What biaxial strain in the (001) plane gives Ta (bcc) a c-axis product of resistivity and mean free path of 4.44 ×10⁻¹⁶ Ω m², within 0.02 ×10⁻¹⁶ Ω m²? PBE calculations in VASP provide the answer. Calculations are available only at -1.5, -0.75, +0.75 and +1.5 %.

The first run, at +0.75 %, gives 4.20 ×10⁻¹⁶ Ω m².

The result lies below the target, and one run cannot tell which way to move. Trying −0.75 % gives 4.37 ×10⁻¹⁶ Ω m².

Through the last two results, a straight line meets the target at about −1.37 %, so the next run is at −1.5 %. It gives 4.44 ×10⁻¹⁶ Ω m².

The search therefore ends, since the result is within the tolerance.